# Finding the strain along [1-100] under uniaxial stress that gives ZnHg2SeS2 (P3m1) a chosen mean nearest-neighbour distance

The question now is at which strain along [1-100] under uniaxial stress the mean nearest-neighbour distance of ZnHg2SeS2 (P3m1) reaches 2.497 Å, to within 0.001 Å. I answer it with PBE calculations in the unnamed plane-wave code. Keep in mind that the only settings I am able to compute are -3, -2, -1 and 0 %.

I begin at 0 %, which gives 2.515 Å.

I have a value that is too high. Because stretching a crystal usually moves its atoms apart, the next setting to try is −1 %, and it yields 2.509 Å.

From a straight line through the two latest points I estimate about −3.0 %. So I run at −3 %, the nearest setting available, and find 2.497 Å.

That is within the tolerance, so I stop here.

Here I summarise all of the runs above, keeping the order in which I made them.

| strain (%) | mean nearest-neighbour distance (Å) |
|---|---|
| 0 | 2.515 |
| −1 | 2.509 |
| −3 | 2.497 |